Picking one of the crystals that contain fluorine by its band gap

I was looking for one among 13 crystals that contain fluorine with a band gap of 3.7 eV, to within 0.2 eV. Each candidate was calculated in turn in GPAW 26.7.0 using LDA. All structures had been relaxed with rev-vdW-DF2 first, and the calculations here were done on those.

For every candidate the mean atomic mass was already available, as listed below.

<table>
<tr><th>candidate</th><th>mean atomic mass (u)</th></tr>
<tr><td>CrFeBr3F3 (R3)</td><td>51</td></tr>
<tr><td>GeF2 (Pnma)</td><td>37</td></tr>
<tr><td>ZnPb2F6 (Immm)</td><td>66</td></tr>
<tr><td>CdCuH2F2 (Cmmm)</td><td>36</td></tr>
<tr><td>HF (Cmc2_1)</td><td>10</td></tr>
<tr><td>SnF2 (P2_12_12_1)</td><td>52</td></tr>
<tr><td>CdSnF4 (R-3m)</td><td>51</td></tr>
<tr><td>CuBiNF (P3m1)</td><td>76</td></tr>
<tr><td>BeGeF4 (Pnma)</td><td>26</td></tr>
<tr><td>TlSbPF (R3m)</td><td>94</td></tr>
<tr><td>In2SbF (P-6m2)</td><td>93</td></tr>
<tr><td>BePbF4 (Pnma)</td><td>49</td></tr>
<tr><td>Li2Ni3F8 (R-3m)</td><td>26</td></tr>
</table>

I relied on a trend seen in earlier results for crystals that contain fluorine: a higher mean atomic mass mostly came with a smaller band gap. The first candidate was HF, and its band gap came out as 7.5 eV. That was too high, so I took a crystal with a higher mean atomic mass next: BePbF4, with a mean atomic mass of 49 u. It gave 4.9 eV. The last two points, on a straight line, pointed to a mean atomic mass of about 67 u. Among the remaining crystals, ZnPb2F6 with 66 u was closest. It gave 3.7 eV. The result was within the tolerance, so the search among the crystals ended here after three runs.